**Setting biaxial strain in the (0001) plane to reach a given density in ZnCd4O5 (R-3m)**

Target: density of ZnCd4O5 (R-3m) at 7.935 g/cm³ ± 0.010 g/cm³. Variable: biaxial strain in the (0001) plane. Method PET-OMAD-S, program UPET 0.3.1. Runs are available only at -0.8, 0, +0.8 and +1.6 %.

At 0 %: 8.056 g/cm³.
+0.8 % was chosen next because stretching a crystal usually lowers its density and the value so far is too high. It gives 7.992 g/cm³.
From a linear fit to the last two runs, target near +1.51 %. Closest setting +1.6 % gives 7.931 g/cm³.
That meets the tolerance. No further runs needed.